Which biaxial strain in the (010) plane gives Al2Ga2SbAs3 (Cm) a volume per atom of 25.117 Å³, within 0.040 Å³? To find out, we calculate the volume per atom with PBE in VASP 6.6.1 at several settings. We can carry out runs at 0, +0.75, +1.5 and +2.25 % and at no other settings.

Our first calculation is made at +2.25 %. It gives 25.981 Å³.

So far the value is too high. Physics gives a clear hint here: stretching a crystal usually gives it more volume. Following that hint, we move to +0.75 % and obtain 25.401 Å³.

A linear estimate from the last two runs puts the target near +0.02 %. The nearest setting we can use is 0 %, and it gives 25.123 Å³.

The run at 0 %, with 25.123 Å³, meets the target, and we stop after three runs.